To find the pressure that brings the lattice parameter c of HfW2Mo3N6 (P-3m1) to 17.133 Å (tolerance 0.004 Å), we ran a series of PBEsol calculations in VASP. Within this study, runs can be made at 0, 2, 4, 6 and 8 GPa and at no other setting.

At 0 GPa, the initial calculation yields 17.154 Å.

At this stage the result was too high. It is known that pressure usually shortens the lattice parameters, so 4 GPa was chosen next, giving 17.111 Å.

The linear estimate from the last two runs is about 2.0 GPa. Choosing the nearest setting, 2 GPa, gives 17.132 Å.

This lies within the tolerance, and the search for 17.133 Å ended after three runs.